**Finding a crystal with a given mean nearest-neighbour distance among crystals that contain antimony**

The aim of this search is to find which of 10 crystals that contain antimony has a mean nearest-neighbour distance of 2.654 Å, within 0.030 Å. The mean nearest-neighbour distance is calculated with PBE in VASP 6.6.1 for one candidate at a time. The known values of the mean atomic mass for the candidates are collected in the following table.

| candidate | mean atomic mass (u) |
|---|---|
| NaTaAgSbO6 (R3) | 53.0 |
| ZnSb4 (P2_1/c) | 110.5 |
| Sb3As5 (R3m) | 92.5 |
| AlGa5Sb5P (Cm) | 84.6 |
| HgSiSbN (P3m1) | 91.1 |
| Al4SbAs2P (Cm) | 51.3 |
| MnGeSb2TeSe4 (Cm) | 90.5 |
| LaGaPd2Sb (Pma2) | 108.6 |
| InGeSbTe4 (I-4m2) | 117.1 |
| In3Sb2N (I-4m2) | 100.3 |

Earlier results for crystals that contain antimony indicate that a higher mean atomic mass mostly goes together with a larger mean nearest-neighbour distance. The choice of candidates was based on this.

The first candidate is InGeSbTe4, and its mean nearest-neighbour distance comes out as 2.950 Å.

As this is above the target, the next candidate is Sb3As5, whose mean atomic mass of 92.5 u is lower. Its calculation yields 2.652 Å.

At 2.652 Å, Sb3As5 falls within the tolerance, and it is taken as the answer. In all, two runs were needed.